The question here is which of 11 crystals that contain aluminium has a minimum direct gap of 7.1 eV, within 0.2 eV, where the minimum direct gap is calculated with HSE06@PBE in GPAW 26.7.0 one candidate at a time. The geometries were taken from an earlier relaxation with PBE.

The mean atomic mass is already known for every candidate and is listed below.

| candidate | mean atomic mass (u) |
|---|---|
| Y3Al2BN6 (P3m1) | 34.6 |
| Al2O3 (Ia-3) | 20.4 |
| RbAlSiO4 (P6_3) | 29.2 |
| Al2Ga5InAs8 (Cm) | 69.8 |
| AlBO3 (R-3c) | 17.2 |
| Al2S3 (R-3c) | 30.0 |
| Al3BiO6 (Cm) | 38.6 |
| Al2CdGeO6 (R3) | 33.5 |
| Al3BiO6 (R3) | 38.6 |
| GaAlAs2 (Pmn2_1) | 61.6 |
| Zn4AlInO7 (P6_3/mmc) | 39.6 |

For crystals that contain aluminium, earlier results suggest that the mean atomic mass and the minimum direct gap mostly move in opposite directions, so those with a higher mean atomic mass tend to have a smaller minimum direct gap. This guides the choice.

Starting with Al3BiO6 (Cm), the minimum direct gap is 2.7 eV. Below target. The next choice is AlBO3, with a lower mean atomic mass of 17.2 u. Its result is 8.0 eV. From a straight line through the previous two points, the target should correspond to a mean atomic mass near 20.8 u. Al2O3, with 20.4 u, is the closest candidate left and comes out at 7.0 eV. This crystal meets the tolerance, and the search closes after three runs.